The degree of spin polarisation near the Fermi level of crystals of space group R-3m and how to select by it

Consider 8 crystals of space group R-3m. Using TPSS in VASP 6.6.1, we calculate the degree of spin polarisation near the Fermi level candidate by candidate until one reaches 30 % within 2 %. We start from structures that had already been relaxed with PBEsol.

For each candidate we already know the mean atomic mass, as shown in the following table.

```
candidate  mean atomic mass (u)
NiPd                      82.56
FeCo                      57.39
CoIr                     125.58
MnCoS2                    44.50
TaVS2                     74.00
NiPt                     126.89
CoRh                      80.92
CoRu                      80.00
```

Among crystals of space group R-3m, earlier results show that a higher mean atomic mass mostly goes with a higher degree of spin polarisation near the Fermi level. This trend helps us decide which candidate to try next.

Beginning with MnCoS2, we find 5 %. Since the result is too low, we choose TaVS2, whose mean atomic mass of 74.00 u is higher. The calculation gives 3 %. This time the rule of thumb fails: TaVS2 lies further from the target than before, so the mean atomic mass cannot be all that counts. The search continues. We are below the target and therefore move to a higher mean atomic mass. For CoRh, at 80.92 u, we find 29 %. This crystal is therefore the one we were looking for.